At which strain along [001] under uniaxial stress does the volume per atom of Nb2MoO6 (P4_2/mnm) reach 11.524 Å³, within 0.006 Å³? We answer this with calculations using r2SCAN in VASP. The runs are limited to -2.25, -1.5, -0.75 and 0 %.

The first run is at 0 %. It gives 11.555 Å³. The result so far is too high. We know that stretching a crystal usually gives it more volume. So the next run uses -0.75 %. It gives 11.520 Å³. The tolerance is met. The search took two runs in total.